Our goal: tune the biaxial strain in the (0001) plane until the volume per atom of NbV2N3 (P-6) comes to 10.45 Å³, to within 0.02 Å³. Each run is an r2SCAN calculation done in GPAW 26.7.0. The settings we can run are 0, +0.75, +1.5 and +2.25 %, and those are the only ones available to us.

The first run is at 0 %, and it gives 10.09 Å³. The value so far is too low. We know that stretching a crystal usually gives it more volume, so the next setting should be on the side this points to. That is +0.75 %, and it gives 10.21 Å³. Putting a straight line through the last two results puts the target at roughly +2.25 %. The closest setting is +2.25 %, and there we get 10.46 Å³. That falls within the tolerance, so we are done.

The table below lists every run from this section, in the order we ran them.

```
strain (%)  volume per atom (Å³)
0                          10.09
0.75                       10.21
2.25                       10.46
```